# The density of states near the Fermi level of films that contain tantalum compared with a target value

Which of 11 films that contain tantalum has a density of states near the Fermi level of 0.536 states/eV per atom, within 0.030 states/eV per atom? The density of states near the Fermi level is calculated with PBE in CP2K 2026.2, one candidate at a time.

For each candidate, the mean nearest-neighbour distance is already known from previous calculations:

```
candidate         crystal structure                     film  mean nearest-neighbour distance (Å)
TaNbC2(11-20)                 P-6m2                    7.4 Å                               2.0822
Ta5Ge6As4(0001)                   –  11 Å, As at the surface                               2.6565
Ta3W3Se2O10(100)                  –  10 Å, Se at the surface                               2.0663
Ta2W4Mo3(001)                     –  14 Å, Ta at the surface                               2.7229
TaAlSi(0001)                      –   9 Å, Al at the surface                               2.6100
TaV(100)                       Cmmm                    9.6 Å                               2.6251
Ta2WAsN2(10-10)                   –   9 Å, As at the surface                               2.1631
HfTaO4(11-20)                  R-3m                    3.5 Å                               1.9684
TaNb2W3(100)                      –  10 Å, Ta at the surface                               2.7091
TaW2(001)                      Fmmm                    6.8 Å                               2.7599
TaNbAsP(010)                   Imm2                    6.8 Å                               2.5267
```

Earlier data on films that contain tantalum show a tendency that helps here. Those with a larger mean nearest-neighbour distance mostly also have a higher density of states near the Fermi level, and the next candidate is chosen accordingly.

The first candidate is TaNb2W3(100), with a density of states near the Fermi level of 1.205 states/eV per atom. The value is too high. A smaller mean nearest-neighbour distance should help, so TaNbC2(11-20) (2.0822 Å) is next. Its result is 0.546 states/eV per atom. This crystal meets the target of 0.536 states/eV per atom, and the search stops after two runs.